Which of 14 sheets that contain germanium has a band gap of 0.92 eV, within 0.09 eV? Candidates are calculated one by one, using PBE in Quantum ESPRESSO 7.5. The table below lists the mean nearest-neighbour distance of every candidate, as obtained in earlier calculations.

| candidate | mean nearest-neighbour distance (Å) |
|---|---|
| Sc2GeTe3Se | 2.8211 |
| GePbO2 | 2.0017 |
| GeSn3S4 | 2.5213 |
| GeBiSbSe4 | 2.7252 |
| GeSn2SeS5 | 2.4997 |
| GeSb2Te3Se | 2.9542 |
| Ge2SnSeS5 | 2.4709 |
| GeSnS2 | 2.4731 |
| GeSn3Br2N2 | 2.3075 |
| BaGeO2 | 2.0521 |
| Ge2TeSe | 2.6158 |
| VRhGe2Te6 | 2.6174 |
| GeSnBrN | 2.2245 |
| SrGeO2 | 2.0211 |

The selection draws on earlier results for sheets that contain germanium, in which a larger mean nearest-neighbour distance has mostly been accompanied by a smaller band gap.

The first candidate is Ge2SnSeS5, with a band gap of 0.81 eV. Next comes GeSn3Br2N2, chosen for its smaller mean nearest-neighbour distance of 2.3075 Å because the last result was too low, and it yields 0.78 eV. The result for GeSn3Br2N2 moved away from the target, contrary to the rule of thumb, so the mean nearest-neighbour distance is not the only factor at work. Next comes GeSnBrN, chosen for its smaller mean nearest-neighbour distance of 2.2245 Å because the last result was too low, and it yields 0.87 eV. This crystal meets the requirement, and no further candidates need checking.